The task was to determine the pressure that brings the lattice parameter c of Zr2Hf2NbN5 (I4/mmm) to 22.7212 Å within 0.0100 Å. I used PBE in VASP for this. The calculations can only be carried out at 0, 2.5, 5 and 10 GPa, so the answer is limited to these settings.

A first run at 5 GPa gave a value of 22.6437 Å. With the result too low, I relied on the fact that pressure usually shortens the lattice parameters. That points towards 2.5 GPa, which gave 22.7178 Å. With this result the target is met within the tolerance, after two runs.